We ask which of 13 elemental crystals has a density of states near the Fermi level of 0.715 states/eV per atom, within 0.040 states/eV per atom. We compute the density of states near the Fermi level for one candidate at a time with r2SCAN+D4 in VASP 6.6.1.

Known values of the volume per atom, from earlier calculations, are listed for each candidate in the table.

| candidate | volume per atom (Å³) |
|---|---|
| Bi (Pm-3m) | 34.0 |
| Bi (R-3m) | 35.8 |
| K (bcc) | 75.1 |
| In (bcc) | 26.2 |
| K (fcc) | 75.7 |
| Mg (fcc) | 22.5 |
| Rb (I4_1/amd) | 96.2 |
| Ca (fcc) | 42.8 |
| Rb (hcp) | 94.3 |
| Ba (bcc) | 64.7 |
| Be (hcp) | 7.9 |
| Ag (R-3m) | 17.1 |
| Al (fcc) | 15.7 |

The choice of candidates follows a trend in earlier results for elemental crystals. There, a larger volume per atom mostly comes with a higher density of states near the Fermi level.

We start with Mg, which gives 0.438 states/eV per atom. The result undershoots. A larger volume per atom should help, so we take Bi (R-3m) (35.8 Å³). It returns 0.069 states/eV per atom. Bi (R-3m) does not follow the trend. Its result moves away from the target, so the volume per atom is not the sole guide. The search goes on. Since the value is below the target, we try Rb (hcp), with a larger volume per atom of 94.3 Å³. This gives 0.824 states/eV per atom. By a linear estimate, the target corresponds to a volume per atom of about 85.9 Å³. K (fcc), at 75.7 Å³, is the nearest remaining choice. It yields 0.726 states/eV per atom. This crystal is therefore the one sought, and the search ends.